## Screening films that contain chlorine by electron affinity

The aim is to find, among 8 films that contain chlorine, a crystal whose electron affinity is 4.35 eV within 0.10 eV. We use r2SCAN+rVV10 in VASP 6.6.1 and calculate one candidate at a time. All calculations start from structures relaxed with PBEsol.

The table below lists the band gap of each candidate, taken from earlier calculations.

```
candidate       crystal structure                     film  band gap (eV)
AgCl(110)               rock salt                   21.2 Å           1.34
CsCl(110)               rock salt                    9.8 Å           4.99
Ca2SbCl(11-20)               P3m1                   11.4 Å           1.51
KAgCl2(001)                     –   11 Å, K at the surface           2.07
In4N3Cl3(010)                  Cm                    7.6 Å           0.45
NaAgCl2(001)                    –  11 Å, Na at the surface           2.30
Mg2PCl(11-20)               P-6m2                   11.2 Å           1.99
LiAgCl2(001)                    –  11 Å, Li at the surface           2.57
```

The choice is guided by a trend seen in earlier results for films that contain chlorine: a larger band gap mostly means a smaller electron affinity.

First we calculate Ca2SbCl(11-20) and obtain 2.62 eV. Too low, so we pick a smaller band gap. For In4N3Cl3(010), with 0.45 eV, we get 5.21 eV. A straight line through the last two results puts the target at a band gap of about 0.80 eV. Of the crystals left, AgCl(110) comes nearest, at 1.34 eV, and gives 4.28 eV. AgCl(110) gives 4.28 eV, which meets the target. We needed three runs.